### Matching a target density of states near the Fermi level within films that contain tungsten

Which of these 10 films that contain tungsten has a density of states near the Fermi level of 0.49 states/eV per atom, within 0.01 states/eV per atom? I calculate the density of states near the Fermi level one candidate at a time, with PBE in VASP 6.6.1. Known mean nearest-neighbour distances of the candidates, from earlier calculations:

| candidate | crystal structure | film | mean nearest-neighbour distance (Å) |
|---|---|---|---|
| TaNbW3(110) | I4mm | 6.8 Å | 2.7214 |
| WP(100) | Pnma | 5.8 Å | 2.4393 |
| WMoSb2(11-20) | P-6m2 | 5.4 Å | 2.6091 |
| HfWC(11-20) | P3m1 | 6.2 Å | 2.1029 |
| TaNbW2(001) | C2/c | 9.2 Å | 2.7116 |
| W2Mo5(110) | C2/m | 13.0 Å | 2.6511 |
| AlW2Si3(110) | P4mm | 4.6 Å | 2.5613 |
| Ni2WMo2(100) | C2/m | 11.9 Å | 2.5590 |
| WSiAs(001) | – | 8 Å, As at the surface | 2.6429 |
| ZrHfWN3(010) | Imm2 | 6.7 Å | 2.1745 |

Among films that contain tungsten, a larger mean nearest-neighbour distance has mostly gone with a higher density of states near the Fermi level in earlier results. This guides my choice.

I start with TaNbW2(001). Its density of states near the Fermi level comes out at 0.82 states/eV per atom.

Too high. Moving to a smaller mean nearest-neighbour distance, the next choice is WP(100) (2.4393 Å), which yields 0.56 states/eV per atom.

That is above the target. Next is ZrHfWN3(010), with a smaller mean nearest-neighbour distance of 2.1745 Å. Result: 0.49 states/eV per atom.

That is the crystal sought. I needed three runs to find it.